## Solution: picking one of the films with (11-20) faces with a set electron affinity

From 12 films with (11-20) faces, find one with an electron affinity of 3.95 eV, to within 0.05 eV. Candidates are calculated singly with LAK in VASP. The crystal structures were relaxed beforehand with another method, PBE.

Earlier calculations give the following values of band gap for the candidates.

| candidate | crystal structure | film | band gap (eV) |
|---|---|---|---|
| Al2BiAs(11-20) | P3m1 | 10.7 Å | 1.085 |
| NaBiSeS(11-20) | R3m | 8.3 Å | 2.104 |
| CdHgS2(11-20) | – | 8 Å, S at the surface | 1.581 |
| Cd2TeSe(11-20) | P3m1 | 11.3 Å | 1.735 |
| SiGe2Sn(11-20) | R3m | 4.2 Å, H-capped | 2.285 |
| TlBiSe2(11-20) | R-3m | 10.8 Å | 0.402 |
| In2BiSb(11-20) | R3m | 9.5 Å | 0.605 |
| Ga2SbAs(11-20) | P3m1 | 10.6 Å | 1.081 |
| Al2SbP(11-20) | R3m | 8.3 Å | 1.353 |
| CaGaGeH(11-20) | P3m1 | 6.2 Å | 0.570 |
| NaBiTeSe(11-20) | R3m | 4.4 Å | 1.949 |
| Al2SbAs(11-20) | R3m | 10.6 Å | 1.011 |

For films with (11-20) faces, earlier results suggest that a larger band gap mostly comes with a smaller electron affinity. The candidates are picked with this in mind. First comes NaBiSeS(11-20). Its electron affinity is 2.99 eV. The result lies below the target, so Al2SbAs(11-20), whose band gap is smaller at 1.011 eV, is tried. It gives 4.18 eV. By a linear estimate from the last two results, the target lies at a band gap near 1.222 eV. Closest among the rest is Al2SbP(11-20), at 1.353 eV, which gives 3.98 eV. The search therefore ends here, after three runs, with the crystal that reaches 3.95 eV.